Search over 11 crystals that contain vanadium for an effective electron mass of 1.164 mₑ, within 0.030 mₑ. Method: PBEsol. Program: SIESTA 5.4.2. One candidate per run. The minimum direct gap of each candidate is known from earlier calculations. The table lists them.

| candidate | minimum direct gap (eV) |
|---|---|
| V2MoO8 (Cmm2) | 1.119 |
| VCu3S4 (P-43m) | 1.408 |
| Sr2VAlO6 (Fm-3m) | 1.371 |
| VGaO4 (Cmmm) | 0.379 |
| Sr2VGaO6 (Fm-3m) | 1.560 |
| VCoSi (half-Heusler) | 1.034 |
| TaVMoO8 (Cm) | 1.449 |
| VAlC2 (P6_3mc) | 0.816 |
| NbVO5 (Cm) | 1.887 |
| VBS4 (I-4) | 0.515 |
| VInO4 (I4_1/a) | 1.626 |

Trend for crystals that contain vanadium: larger minimum direct gap, mostly larger effective electron mass. Used to guide the search.

First candidate: VCoSi, with 0.340 mₑ.

Too low. Next is a crystal with a larger minimum direct gap, NbVO5 at 1.887 eV. Result: 1.145 mₑ.

That matches 1.164 mₑ. Search done after two runs.